The question is which of 12 crystals that contain sulfur reaches a minimum direct gap of 1.7 eV, with a tolerance of 0.1 eV. HSE06 calculations in VASP test one candidate at a time. Geometries come from a prior relaxation with rVV10.

Each candidate comes with a known mean atomic mass:

\begin{tabular}{lrr}
\hline
candidate & structure & mean atomic mass (u) \\
\hline
CdSn5S6 & Pm & 74.9 \\
Sn4TeSeS2 & Pm & 93.2 \\
W4TeS7 & P3m1 & 90.6 \\
Pb2SeS & P4/nmm & 131.4 \\
PbSb2Te2S2 & R-3m & 110.0 \\
Pb4TeSeS2 & Pm & 137.4 \\
PbAs2Te2S2 & R-3m & 96.6 \\
MoS3 & P2\_1/m & 48.0 \\
GeSnS2 & Pmn2\_1 & 63.9 \\
AlGaS2Br2 & Pmm2 & 53.4 \\
PbBi2Te2S2 & R-3m & 134.9 \\
Mo4TeS7 & P3m1 & 61.3 \\
\hline
\end{tabular}

Earlier results for crystals that contain sulfur link mean atomic mass and minimum direct gap: where the mean atomic mass is higher, the minimum direct gap is mostly smaller. This rule guides the search. Calculated first, PbSb2Te2S2 gives a minimum direct gap of 0.5 eV. The result is too low. Next is AlGaS2Br2, whose mean atomic mass is lower at 53.4 u, and it gives 2.5 eV. The last two results, joined by a straight line, suggest a mean atomic mass of about 76.0 u. Among the remaining crystals, CdSn5S6 at 74.9 u is closest. It gives 1.3 eV. A linear estimate puts the target near a mean atomic mass of 67.7 u, so GeSnS2, the nearest remaining at 63.9 u, comes next. The result is 1.8 eV. GeSnS2 gives 1.8 eV, close enough to 1.7 eV, after four runs in all.